The aim is to determine at which biaxial strain in the (001) plane the strain normal to the plane of ZrBrN (Pmmn) reaches −1.4 %, within 0.1 %. This is addressed with calculations at the r2SCAN+D3(BJ) level in VASP. Calculations are available only at -1.6, -0.8, +0.8 and +1.6 %.

Starting at −0.8 %, the calculation gives 0.7 %. A crystal that is stretched in a plane usually gets thinner across it, as is known. As the value so far is too high, the search continues with +0.8 %, which produces −0.7 %.

On a linear estimate from the last two points, the target would be met at about +1.60 %. A run at +1.6 %, the nearest setting available, gives −1.4 %. The result meets the target of −1.4 % within the tolerance, so the search stops after three runs.